For ZnCr4SiC2 (P-6m2), the biaxial strain in the (0001) plane is varied until the mean nearest-neighbour distance lies within 0.001 Å of 2.101 Å. The mean nearest-neighbour distance at each setting is calculated with PBEsol in VASP 6.6.1. Runs are available only at -1.6, -0.8, 0, +0.8 and +1.6 %.

The search starts at 0 %, where the value is 2.093 Å.

The result so far is too low. Since stretching a crystal usually moves its atoms apart, the next run uses +0.8 %, which gives 2.097 Å.

A linear estimate from the last two runs puts the target near +1.60 %. The closest setting available is +1.6 %, and it yields 2.101 Å.

The search is complete after three runs, since this value is within the tolerance.